# Band gap of GeO2 (P3_121) as a function of thickness of a film with (0001) faces

This search looks for the thickness of a film with (0001) faces that gives GeO2 (P3_121) a band gap of 5.104 eV, with a tolerance of 0.010 eV. All runs use HSEsol in VASP. Before these calculations, all structures had been relaxed with PBE. Runs are available only at 5.8, 7.7, 9.6 and 11.6 Å.

At 7.7 Å, the first result is 4.189 eV.

With the result too low and only one run so far, a second is made at 11.6 Å: 5.106 eV.

The target of 5.104 eV is met within the tolerance, and the search is complete.